For AuSn4 (Ccce), the biaxial strain in the (010) plane is sought at which the mean nearest-neighbour distance amounts to 2.907 Å, with a tolerance of 0.001 Å. Calculations with r2SCAN in GPAW serve to find it. The settings open to calculation are restricted to -0.75, 0, +0.75 and +1.5 %.

A value of 2.892 Å results from the first run, at 0 %. Because the current result is too low and stretching a crystal usually moves its atoms apart, the search proceeds to +0.75 %. The value found there is 2.901 Å.

A straight line drawn through the last two points meets the target at about +1.25 %. The next run is carried out at the nearest available setting, +1.5 %, with the result 2.907 Å. This is within the tolerance, and the search ends.